This search asks at which biaxial strain in its plane TaS2 (single layer) reaches a maximum zone-centre phonon frequency without LO shift of 363.5 cm⁻¹, within 2.0 cm⁻¹. VASP with PBEsol supplies the values. Only the settings 0, +0.75, +1.5 and +3 % are available for a run, and the search stays within them.

A first run at +1.5 % returns 367.5 cm⁻¹. We need a second point, because the value is too high and one run does not show the way. At +3 % we get 358.5 cm⁻¹. The target of 363.5 cm⁻¹ lies between the results for +1.5 % and +3 %, two neighbouring settings, but neither result falls within the tolerance. The closest is +1.5 %, with 367.5 cm⁻¹. A straight line between the two results reaches the target at about +2.17 %.